Calculations with LDA in CP2K are used to find at which pressure the Fermi velocity of FeCo2Ge (Heusler) equals 3.02 ×10⁵ m/s, within 0.02 ×10⁵ m/s. All structures used here had previously been relaxed with PBE. Calculations are available only at 0, 2.5, 5, 7.5 and 10 GPa.

The calculation at 0 GPa, the first in the series, gives 3.34 ×10⁵ m/s. At the first setting, which lies at the edge of the range, the value was too high. The search continues on the only side left, with 2.5 GPa, and the result is 3.22 ×10⁵ m/s. The last two runs, joined by a straight line, point to about 6.7 GPa. The nearest setting on offer is 7.5 GPa. It gives 3.03 ×10⁵ m/s. That is close enough to the target of 3.02 ×10⁵ m/s, and the search stops here.

Each of the runs described so far appears in the table below, in the order in which it was carried out.

```
pressure (GPa)	mean Fermi velocity (×10⁵ m/s)
0	3.34
2.5	3.22
7.5	3.03
```